Search for a target elastic constant C33 in a set of crystals that contain boron

Which of 14 crystals that contain boron has an elastic constant C33 of 357.9 GPa, within 10.0 GPa? The elastic constant C33 is calculated for one candidate at a time with PET-MAD-S 1.6 in UPET.

Previous calculations give the following formation energies for the candidates.

| candidate | structure | formation energy (eV/atom) |
|---|---|---|
| ScAl2BAs4 | P3m1 | −0.366 |
| Al2In2BAs5 | R3m | −0.225 |
| Sc2BN3 | I4/mmm | −0.978 |
| GaBP2 | P3m1 | −0.230 |
| B8Sb3As2P3 | P3m1 | 0.043 |
| GaBSbAs | R3m | −0.034 |
| B2PN | P3m1 | −0.311 |
| ZrTaB2 | R-3m | −0.547 |
| Na2AlBC2 | P-6m2 | 0.248 |
| AlB4P5 | R3m | −0.371 |
| AlB4Sb5 | R3m | 0.307 |
| LuRuB | P-62m | −0.521 |
| Al3B2As2P3 | R3m | −0.308 |
| Ga2InB2N5 | I-4m2 | −0.396 |

In earlier results for crystals that contain boron, the formation energy and the elastic constant C33 mostly move in opposite directions, so that a higher formation energy tends to accompany a lower elastic constant C33. This informs the choice of candidate.

The first result, for Na2AlBC2, is 142.5 GPa. The last value being too low, GaBP2 follows, with a lower formation energy of −0.230 eV/atom. It returns 305.9 GPa. On a linear estimate from the last two results, a formation energy of roughly −0.382 eV/atom is required. The nearest remaining candidate is AlB4P5, at −0.371 eV/atom, which yields 352.2 GPa. This is the crystal that was sought, and the search ends here.